# Finding the strain along [010] under uniaxial stress that gives ZrCl4 (P2/c) a chosen minimum direct gap

Below, the strain along [010] under uniaxial stress is varied for ZrCl4 (P2/c) until its minimum direct gap lies within 0.01 eV of 3.91 eV. The calculations were done in Quantum ESPRESSO 7.5 with r2SCAN. All crystal structures were first relaxed with PBE+D3(BJ), and the calculations were then done on those structures. Calculations are available only at the following settings: -4.5, -3, -1.5 and 0 %.

At −1.5 %, the first run gives 4.01 eV. That is too high, and one run alone does not show which way to go, so a second run is made at −4.5 %. It gives 3.91 eV. This is within the tolerance, so the search stops here.